**Finding the biaxial strain in the (001) plane that gives Sr2MgWO6 (I4/m) a chosen mean nearest-neighbour distance**

For Sr2MgWO6 (I4/m), we search for the biaxial strain in the (001) plane at which the mean nearest-neighbour distance equals 2.0877 Å within 0.0003 Å. All runs use PBE in the unnamed code. Runs are possible at -1, 0, +1 and +2 %, and at no other setting.

We begin with 0 %. The result is 2.0866 Å. The current result is too low. We use the fact that stretching a crystal usually moves its atoms apart and choose +2 % as the next setting. This run gives 2.0883 Å. The linear estimate from the last two runs points to about +1.3 %. We run at +1 %, the closest available setting, and obtain 2.0876 Å. We accept this result, since it falls within the tolerance around the target 2.0877 Å. The search ends after three runs.

Below, the runs appear in the order in which we perform them.

| strain (%) | mean nearest-neighbour distance (Å) |
|---|---|
| 0 | 2.0866 |
| 2 | 2.0883 |
| 1 | 2.0876 |